This entry seeks the share of Mg replaced by Zn at which Mg2Si (antifluorite) has a lattice parameter a of 6.205 Å. A deviation of 0.030 Å is accepted. The runs use r2SCAN in the unnamed plane-wave code. Each run must use one of the settings 0, 25, 50, 87.5 and 100 %.

At 50 % the result is 6.061 Å. The target is higher. With one run only, the way to go is unclear. The next run is at 0 %. It gives 6.338 Å. By a linear estimate, the target lies near 24 %. The next run uses 25 %, which is nearest. It gives 6.223 Å. The tolerance is met. The search is complete after three runs.